A search among crystals that contain zinc for a given band gap

Which of 14 crystals that contain zinc has a band gap of 0.817 eV, within 0.100 eV? The band gap is calculated for one candidate at a time, with LDA in CP2K. Earlier calculations give the formation energy of each candidate. The table lists these values.

```
candidate       structure  formation energy (eV/atom)
Zn4Se3S             Pm-3m                      −0.464
Mg2Zn2CdO5             Cm                      −1.950
Zn2Al2GaInO8         C2/m                      −2.384
ZnS           zinc blende                      −0.946
Zn5HgTe4Se2          P3m1                      −0.417
MgZnSeS              Pmm2                      −1.027
ZnCd3Te4             P3m1                      −0.364
Zn4Te3Se             Pmm2                      −0.475
Mg5ZnS6                R3                      −1.345
ZnSiPbS4              R3m                      −0.505
MgZn3Se4              R3m                      −0.792
Zn2Sn2SeS3           P3m1                      −0.501
Zn2Hg2Te3Se            Pm                      −0.297
CdZnS2              P-6m2                      −0.585
```

We choose candidates using a trend in earlier results for crystals that contain zinc. In these, the band gap is mostly smaller when the formation energy is higher.

CdZnS2 is the first candidate. It gives 0.407 eV.

The result is below the target. The next choice is ZnS, with a lower formation energy of −0.946 eV/atom. It gives 2.062 eV.

A straight line through the last two results puts the target at a formation energy of about −0.674 eV/atom. Of the candidates left, MgZn3Se4 comes nearest, with −0.792 eV/atom. It gives 1.323 eV.

The screening stops here with no hit. By the guiding rule and the data so far, the formation energy of the wanted crystal should lie between −0.792 eV/atom and −0.585 eV/atom. Among the untried candidates, none has a formation energy in this window. The closest value came from CdZnS2: 0.407 eV.